## Exercise: tuning the volume per atom of GdScO3 (Pnma) through the biaxial strain in the (001) plane

Problem: at which biaxial strain in the (001) plane does the volume per atom of GdScO3 (Pnma) reach 12.582 Å³, within 0.010 Å³? We answer this with calculations using SevenNet-0 in SevenNet 0.13.0. The calculations are limited to the settings -1.5, -1, -0.5 and 0 %.

Start with a run at 0 %. This gives 12.804 Å³. The value so far is too high. We know that stretching a crystal usually gives it more volume. This tells us which side to search. The next setting is -0.5 %, and it gives 12.730 Å³. A straight line through the last two runs reaches the target at about -1.50 %. The nearest available setting is -1.5 %. It gives 12.581 Å³. This is within the tolerance. The search ends here.